### A crystal with a set band gap among crystals that contain sodium

Which of 14 crystals that contain sodium has a band gap of 7.119 eV, within 0.200 eV? The band gap is calculated for one candidate at a time, with TPSS in VASP. Geometry relaxation was done separately, using PBEsol. The table lists the mean atomic mass of all candidates, known beforehand.

| candidate | mean atomic mass (u) |
|---|---|
| NaMnO2 (P-1) | 27.48 |
| NaLiS2 (P-6m2) | 23.51 |
| Na2CdCl4 (Pbam) | 42.88 |
| NaLiS2 (P-3m1) | 23.51 |
| RbNa5 (P-3m1) | 33.40 |
| NaLiS2 (P6_3/mmc) | 23.51 |
| Rb2Na (P-3m1) | 64.64 |
| NaLiS2 (P3m1) | 23.51 |
| NaScI2N2 (P4/mbm) | 58.29 |
| Na3Li2F5 (R-3m) | 17.78 |
| NaAu2 (cubic Laves) | 138.98 |
| NaNbO3 (R-3) | 32.78 |
| KNaMg2As2 (P4mm) | 43.42 |
| Na2MgCl4 (Pbam) | 30.30 |

Among crystals that contain sodium, a higher mean atomic mass mostly goes with a smaller band gap. This is known from earlier results. The search uses it to pick candidates.

1. The first candidate is NaScI2N2. Its band gap comes out as 0.000 eV.
2. The result is below the target. Na3Li2F5 has a lower mean atomic mass (17.78 u) and is tried next. It gives 7.254 eV.

This is the crystal the search was for. The search ends.